For CoNi3Pt2Si6 (P4mm), we seek the biaxial strain in the (001) plane at which the in-plane stress equals 1.7 GPa within 0.3 GPa, using PBEsol calculations in CP2K. For reference, the available settings are -1, -0.5, +0.5 and +1 %, and no others.

Starting at -1 %, the calculation gives -3.2 GPa. It is known that more stretching needs more tensile stress. With the current value too low, the next setting to try is -0.5 %, which yields -1.6 GPa.

From the last two runs, a linear estimate gives roughly +0.53 %. The next run is at +0.5 %, the nearest available setting, with a result of 1.6 GPa. The value is now close enough to 1.7 GPa, and the search ends after three runs.